For CoSi2 (fluorite), the question is which biaxial strain in the (001) plane brings the in-plane stress to −5.047 GPa, within 0.500 GPa. This is answered by calculations with LDA in VASP. Runs are limited to -2, -1, +1 and +2 %, and no intermediate settings are available.

We begin at +2 %, which gives 4.974 GPa. So far the value is too high. It is known that more stretching needs more tensile stress. The search therefore moves to −1 %, which gives −2.506 GPa.

From the last two runs, a linear estimate puts the target at roughly −2.0 %. The run at −2 %, the nearest available setting, gives −5.031 GPa. This agrees with the target of −5.047 GPa within the tolerance, and the search ends after three runs.